**Searching over biaxial strain in the (001) plane for a target density in GeS2 (Ibam)**

Our question: at what biaxial strain in the (001) plane does the density of GeS2 (Ibam) reach 3.00 g/cm³, within 0.01 g/cm³? We answer it with r2SCAN+D3(BJ) calculations in the unnamed code. The available settings are -2.4, -1.2, 0, +1.2 and +2.4 %. No values in between can be computed here.

The first run is at +2.4 %. It gives 2.80 g/cm³. Physics tells us that stretching a crystal usually lowers its density. The value is too low, so we step to 0 %. The result is 2.93 g/cm³.

From a straight line through the last two results, we expect the target near -1.3 %. The nearest setting on offer is -1.2 %. There we get 3.00 g/cm³. That is within the tolerance, so the search ends.